### MgS (rock salt): share of S replaced by Se required for a target lattice parameter a

The question is at which share of S replaced by Se the lattice parameter a of MgS (rock salt) reaches 5.4421 Å, within 0.0100 Å. Calculations with PBE in Quantum ESPRESSO answer it. Calculations are available only at 0, 50, 75 and 100 %.

The search starts at 0 %, which gives 5.2283 Å.
The value from the first run, made at an extreme setting, lies below the target. With the search thus confined to one side, 75 % follows and gives 5.4427 Å.
The search thus ends after two runs, the target of 5.4421 Å being met within the tolerance.
By interpolation between the runs, the setting for exactly 5.4421 Å is about 74.8 %.